### Ta3Nb3AsP5 (Cm): locating a target density as a function of strain along [001] under uniaxial stress

For Ta3Nb3AsP5 (Cm), the strain along [001] under uniaxial stress yielding a density of 9.339 g/cm³ to within 0.005 g/cm³ is sought. PBEsol calculations with VASP are used for this purpose. Only the settings -3.6, -2.4, -1.2 and 0 % were accessible to the calculations.

A value of 9.229 g/cm³ results from the initial calculation at 0 %. The current value was too low. Given that stretching a crystal usually lowers its density, a run at -1.2 % was carried out, and 9.266 g/cm³ was found. From a straight line through the two most recent results, the target is expected at about -3.6 %. At -3.6 %, the nearest available setting, 9.336 g/cm³ is obtained. The target of 9.339 g/cm³ is thus met at -3.6 %, with 9.336 g/cm³, after three runs.

Every run is reported in the table below in the order in which it was made.

| strain (%) | density (g/cm³) |
|---|---|
| 0 | 9.229 |
| -1.2 | 9.266 |
| -3.6 | 9.336 |